Here the task is to find which strain along [0001] under uniaxial stress gives ZnSiN2 (R-3m) a minimum optical phonon frequency of 88.6 cm⁻¹, within 2.0 cm⁻¹, and PBEsol calculations in VASP 6.6.1 do the work. What we have to work with is a fixed set of settings, namely 0, +0.8, +1.6 and +2.4 %.

We start at 0 %, which gives 94.5 cm⁻¹. The first run lay at the limit of the available settings, and its value is too high. Of the settings left, +1.6 % is taken next. The result is 71.4 cm⁻¹.

The results at 0 % and +1.6 % bracket the target. Running at +0.8 %, between the two, gives 83.5 cm⁻¹. The target of 88.6 cm⁻¹ lies between the results for the neighbouring settings 0 % and +0.8 %, and since there is nothing available between them and neither result is within the tolerance, no setting meets the target. The closest is +0.8 %, with 83.5 cm⁻¹. A straight line between the two would hit the target at about +0.43 %.